Searching among sheets that contain bismuth for a given energy above the bulk

Task: among 9 sheets that contain bismuth, find one with an energy above the bulk of 1.02 J/m² ± 0.01 J/m². Each candidate is calculated separately with PET-MAD-S 1.6+D3(BJ) in UPET 0.3.1.

The candidates and their mean nearest-neighbour distances, as obtained in earlier calculations:

\begin{tabular}{lrr}
\hline
candidate & form & mean nearest-neighbour distance (Å) \\
\hline
BiSbBr6 & 2 layers & 2.8267 \\
BiSb3Te4Se2 & 2 layers & 2.9617 \\
ScBi2SbTe6 & 2 layers & 2.9711 \\
BiI3 & single layer & 3.0906 \\
ScBiSb2Te3Se3 & 2 layers & 2.8111 \\
AgBiCl2O & single layer & 2.4200 \\
Bi5SbTe9 & 2 layers & 3.0576 \\
Bi4Sb2Te9 & single layer & 3.0513 \\
Bi3SbTeSe3S2 & single layer & 2.8126 \\
\hline
\end{tabular}

Among sheets that contain bismuth, a larger mean nearest-neighbour distance has mostly gone with a lower energy above the bulk in earlier results, and the search uses this.

Starting with ScBi2SbTe6, the energy above the bulk comes out at 0.35 J/m². The value falls short of the target, so the next candidate has a smaller mean nearest-neighbour distance. AgBiCl2O, at 2.4200 Å, gives 1.02 J/m². That is the crystal sought. Search complete after two runs.